Finding the share of Te replaced by Se that gives Ge2BiSbTe5 (Cm) a chosen density

Our task is to find the share of Te replaced by Se at which Ge2BiSbTe5 (Cm) has a density of 6.716 g/cm³, within 0.030 g/cm³. Calculations with PBEsol, run in the unnamed plane-wave code, will answer it. The choice is restricted to 0, 20, 60, 80 and 100 %, since these are the only settings at which a run can be made.

The search opens with a run at 20 %, which gives 6.581 g/cm³. This is too low, and a single run does not tell us which way to go. A second run at 80 % gives 6.285 g/cm³.

The result moved the wrong way, so the next run is at 0 %, in the opposite direction. It gives 6.696 g/cm³. This result lies within the tolerance, which completes the search.